Pressure needed for SiO2 (P3_221) to reach a target lattice parameter c

The task was to find the pressure at which the lattice parameter c of SiO2 (P3_221) reached 5.194 Å, within 0.010 Å. This was determined with Vashishta calculations in LAMMPS 22 Jul 2025. Only the settings 0, 4, 8 and 12 GPa were available for runs.

A first calculation at 8 GPa returned 5.105 Å.

The last result was too low. The next setting, 4 GPa, was chosen on the side indicated by the fact that pressure usually shortens the lattice parameters. It gave 5.194 Å. The result met the target of 5.194 Å within the tolerance, so no further runs were made.